**Finding the pressure that gives ZrAl3 (I4/mmm) a chosen volume per atom**

For ZrAl3 (I4/mmm), we look for the pressure at which the volume per atom comes to 16.842 Å³, within 0.050 Å³. Each run is a calculation with r2SCAN in VASP 6.6.1. Calculations are available only at the following settings: 0, 2.5, 5 and 7.5 GPa.

We start at 0 GPa and obtain 17.197 Å³. The value so far is too high. Since pressure lowers the volume per atom, the next setting should lie on the side this indicates, so we try 2.5 GPa. It gives 16.830 Å³. This lies close enough to the target, and we stop here.